The aim is to find the strain along [100] under uniaxial stress at which SiGeO4 (P2_1/c) has a transverse strain of -0.249 % to within 0.030 %, using PBE in VASP 6.6.1. We can carry out calculations at -1, -0.5, +0.5 and +1 %, and at no other settings.

The run at -0.5 % comes out at 0.128 %. The current value is too high. As a crystal that is stretched in one direction usually shrinks across it, +1 % is the sensible next step, and it gives -0.257 %. That meets the tolerance, and the search finishes after two runs.